Calculations with PBE, performed in SIESTA 5.4.2, are used to determine the thickness of a film with (10-10) faces at which GaAs (wurtzite) attains an ionisation energy of 4.90 eV, to within 0.02 eV. Prior to these calculations, all structures were relaxed with PBEsol. The set of settings at which calculations were possible is limited to 3.5, 6.9, 10.4 and 13.9 Å.

The search begins at 10.4 Å, where the value obtained is 4.84 eV. This falls below the target. A second calculation, at 13.9 Å, is needed to determine the direction of change, and it gives 4.81 eV. The previous step went in the wrong direction. The next run is therefore placed on the opposite side, at 6.9 Å, and yields 4.91 eV. With this result inside the tolerance, the search is complete after three runs.

A summary of all runs, in the sequence in which they were made, is provided below.

| thickness (Å) | ionisation energy (eV) |
|---|---|
| 10.4 | 4.84 |
| 13.9 | 4.81 |
| 6.9 | 4.91 |